Search across 8 crystals with the zinc-blende structure. Target Fermi velocity: 5.25 ×10⁵ m/s ± 0.20 ×10⁵ m/s. Each candidate is run with MS2 in GPAW 26.7.0. Candidates with their known mean atomic mass:

```
candidate,mean atomic mass (u)
LiO,11.5
AgS,70.0
AgSe,93.4
AgTe,117.7
PdTe,117.0
NbGe,82.8
GePb,139.9
TaC,96.5
```

For crystals with the zinc-blende structure, a higher mean atomic mass has mostly gone with a higher Fermi velocity in earlier results. That trend steers the selection.

AgTe is run first and gives 6.15 ×10⁵ m/s.

Result too high. Next candidate AgSe, mean atomic mass 93.4 u, lower than before. Result 5.17 ×10⁵ m/s.

That matches the target of 5.25 ×10⁵ m/s, so this crystal is the answer. Search closed after two runs.